Among 13 films that contain mercury, we look for one with a band gap of 1.8 eV within 0.1 eV. The band gap is calculated for one candidate at a time with PBE in VASP.

The table below gives the mean nearest-neighbour distance of each candidate. All values come from earlier calculations.

| candidate | crystal structure | film | mean nearest-neighbour distance (Å) |
|---|---|---|---|
| Na3Ag2Hg4(10-10) | – | 14 Å, Ag at the surface | 3.0092 |
| Cd3HgSe2S2(010) | Cm | 6.5 Å | 2.5545 |
| Hg5Te3Se2(100) | Imm2 | 6.9 Å | 2.7253 |
| InHg3(100) | Pmmn | 8.5 Å | 3.3098 |
| ZnHgS2(11-20) | P3m1 | 6.0 Å | 2.3523 |
| LiHg(001) | – | 8 Å, Li at the surface | 2.8342 |
| HgSb4(001) | P2_1/c | 14.3 Å | 2.8511 |
| ZnHg2Te2Se(100) | I-4m2 | 6.7 Å | 2.6738 |
| Zn3CdHg2Se6(010) | Cm | 19.0 Å | 2.5175 |
| HgSe(110) | zinc blende | 6.6 Å | 2.6562 |
| MgHgS2(11-20) | R3m | 8.3 Å | 2.4418 |
| CdHg4Te5(100) | I-4m2 | 4.7 Å | 2.7927 |
| Ni2HgSi(110) | P4/mmm | 16.1 Å | 2.4564 |

The choice of candidates is guided by earlier results for films that contain mercury. In these, the band gap is mostly smaller when the mean nearest-neighbour distance is larger.

The first candidate is ZnHg2Te2Se(100), with a band gap of 0.8 eV.

This result is too low, so the next candidate should have a smaller mean nearest-neighbour distance. It is ZnHgS2(11-20), with a mean nearest-neighbour distance of 2.3523 Å, and gives 1.8 eV.

This value is within the tolerance. The search ends with this crystal, after two runs.